### A search of crystals that contain selenium for a specified effective electron mass

We screen 9 crystals that contain selenium for an effective electron mass of 0.052 mₑ, allowing 0.006 mₑ, with sequential PBEsol calculations in VASP.

The table below gives the minimum direct gap of every candidate from earlier calculations.

\begin{tabular}{lrr}
\hline
candidate & structure & minimum direct gap (eV) \\
\hline
Mg3Cd2Te2Se3 & R3m & 0.52 \\
ZnCd4Te4Se & R3m & 0.39 \\
Zn6Te2SeS3 & Pmm2 & 1.08 \\
Zn3HgSeS3 & Pm & 0.61 \\
YAlSe3 & R32 & 1.16 \\
MgCd3Te2Se2 & P3m1 & 0.48 \\
Mg2Zn3Se4S & R3m & 1.60 \\
Cd2SeS & P-4m2 & 0.68 \\
Mg5SeS4 & Imm2 & 2.81 \\
\hline
\end{tabular}

For crystals that contain selenium, a larger minimum direct gap mostly goes with a larger effective electron mass in earlier results. We use this trend to choose the next candidate.

Our first calculation, for YAlSe3, gives 0.645 mₑ. To bring the value down, we move to ZnCd4Te4Se, which has a smaller minimum direct gap (0.39 eV). Its result is 0.053 mₑ. This crystal is therefore the one we look for, and the search ends.